Task: pick out, from 12 crystals of three elements, one with a minimum direct gap of 2.7 eV (within 0.1 eV). The minimum direct gap comes from MVS runs in VASP, one crystal per run. The geometries come from an earlier relaxation with r2SCAN. The mean atomic mass is already known for every candidate. It is listed below.

```
candidate  structure  mean atomic mass (u)
HfSn3O8         C2/m                    55
AlGaO3           R3c                    29
MgHg2S3         Imm2                    87
LuInN2      I4_1/amd                    79
AlInO3           R3c                    38
Mg2SeS         I-42d                    40
MgCdS2         I-42d                    50
Cd3Se2S         P3m1                    88
ZrSi3C4         Amm2                    28
Hg3Se2S         P3m1                   132
Zn3Se2S         P3m1                    64
HfSnO4          Cmmm                    60
```

We use a rule from earlier results for crystals of three elements. A higher mean atomic mass usually comes with a smaller minimum direct gap. This guides the choice. Start with MgCdS2. The calculated minimum direct gap is 3.2 eV. A higher mean atomic mass should bring the value down. So we try HfSnO4, at 60 u. The result is 3.4 eV. So HfSnO4 moved us away from the target. The rule of thumb fails here, and the mean atomic mass is not the whole story. The search goes on. A higher mean atomic mass should bring the value down. So we try LuInN2, at 79 u. The result is 2.0 eV. Drawing a straight line through the last two results suggests a mean atomic mass of about 70 u. Next is Zn3Se2S, which comes nearest with 64 u. It returns 2.7 eV. That matches 2.7 eV. The search ends after four runs.